Finding the biaxial strain in the (0001) plane that gives WSeS (P-6m2) a specified minimum direct gap

For WSeS (P-6m2), the biaxial strain in the (0001) plane is sought at which the minimum direct gap equals 1.12 eV within a tolerance of 0.02 eV. The calculations are done with LDA+SOC in GPAW. The crystal structures had been relaxed with PBE+D3(BJ) before these calculations. Calculations can be carried out only at the following settings: -3, -2, -1 and 0 %.

A first run is made at 0 %. It gives 0.70 eV. The first run, at the extreme setting, gave a value that was too low, which leaves only one direction open. The run at -1 % comes next and yields 0.84 eV. A straight line through the last two runs reaches the target at about -3.0 %. The nearest available setting is -3 %, which gives 1.13 eV. This result is acceptable within the tolerance, which ends the search.